Solution: choosing the pressure that gives AlCu3 (Fm-3m) its wanted product of resistivity and mean free path

Problem: at which pressure does the product of resistivity and mean free path of AlCu3 (Fm-3m) reach 6.79 ×10⁻¹⁶ Ω m², within 0.02 ×10⁻¹⁶ Ω m²? Calculations with r2SCAN in the unnamed plane-wave code answer this. Only the following settings are available: 0, 5, 10, 15 and 20 GPa.

At 0 GPa, the first run gives 7.11 ×10⁻¹⁶ Ω m².

At the outermost setting the value was already too high. The remaining settings therefore all lie on one side, and 5 GPa comes next, giving 6.99 ×10⁻¹⁶ Ω m².

The straight line through the last two points meets the target near 13.3 GPa. Next, then, is 15 GPa, with 6.80 ×10⁻¹⁶ Ω m².

Since this lies within the tolerance of the target value, no further runs are needed.